Target: a mean nearest-neighbour distance of 2.4437 Å, within 0.0100 Å. Candidates: 12 crystals of space group P3m1. Method: r2SCAN+D3(BJ) in GPAW, one candidate per run. Candidates and their known mean atomic masses:

```
candidate   mean atomic mass (u)
Ga3As2P                    65.00
MgZn2S3                    41.87
Ga3InSe3S                  74.12
TaWSeS3                    89.99
TaMoSeS3                   75.34
NbW3Se3S5                  86.80
TaWSe3S                   105.63
GaTlS2                     84.56
TaMoTe2Se2                115.01
ZnCdSeS                    72.21
HfTaSnTe6                 138.19
SnPBr                      76.53
```

For crystals of space group P3m1, earlier results indicate that a higher mean atomic mass mostly goes with a larger mean nearest-neighbour distance. The next candidate is chosen on this basis.

For GaTlS2, the first candidate, the calculated mean nearest-neighbour distance is 2.4675 Å. Since the value is above the target, SnPBr is chosen next for its lower mean atomic mass of 76.53 u. It yields 2.6802 Å. The result for SnPBr does not follow the trend in mean atomic mass. The search is continued with this in mind. Since the value is above the target, Ga3As2P is chosen next for its lower mean atomic mass of 65.00 u. It yields 2.4030 Å. A linear estimate from the last two results gives a mean atomic mass of roughly 66.69 u. The closest remaining candidate is ZnCdSeS (72.21 u), with a result of 2.4395 Å. The crystal therefore matches the target, and no further candidates are needed.